# Target minimum direct gap among crystals that contain rubidium

Among 10 crystals that contain rubidium, we look for one with a minimum direct gap of 2.777 eV within 0.100 eV. The minimum direct gap is calculated for one candidate at a time with PBEsol in FLEUR. The geometries used here come from an earlier relaxation with r2SCAN. Below, each candidate is listed with its known mean atomic mass.

<table>
<tr><th>candidate</th><th>structure</th><th>mean atomic mass (u)</th></tr>
<tr><td>Rb2SnBr6</td><td>Fm-3m</td><td>85.45</td></tr>
<tr><td>Rb2CaH4</td><td>I4/mmm</td><td>30.72</td></tr>
<tr><td>Rb2TeBr6</td><td>Fm-3m</td><td>86.44</td></tr>
<tr><td>RbK2Cl3</td><td>Immm</td><td>45.00</td></tr>
<tr><td>RbCdBr3</td><td>cubic perovskite</td><td>87.52</td></tr>
<tr><td>RbAgCl2</td><td>P-3m1</td><td>66.06</td></tr>
<tr><td>Rb2KAsF6</td><td>Fm-3m</td><td>39.89</td></tr>
<tr><td>RbPbI2Br</td><td>Pmmm</td><td>125.27</td></tr>
<tr><td>RbF</td><td>rock salt</td><td>52.23</td></tr>
<tr><td>Rb2TeCl6</td><td>Fm-3m</td><td>56.80</td></tr>
</table>

Earlier results are available for crystals that contain rubidium. They show that the minimum direct gap mostly falls as the mean atomic mass rises, so a higher mean atomic mass points to a smaller minimum direct gap. This guides the selection.

Starting with RbPbI2Br, the result is 2.142 eV.

Since the value is too low, RbCdBr3 is taken next for its lower mean atomic mass of 87.52 u. The result is 1.146 eV.

The rule of thumb fails for RbCdBr3, whose result moved away from the target. The mean atomic mass does not account for everything. Since the value is too low, Rb2TeCl6 is taken next for its lower mean atomic mass of 56.80 u. The result is 2.724 eV.

The result agrees with the target of 2.777 eV within the tolerance. This crystal is the one looked for.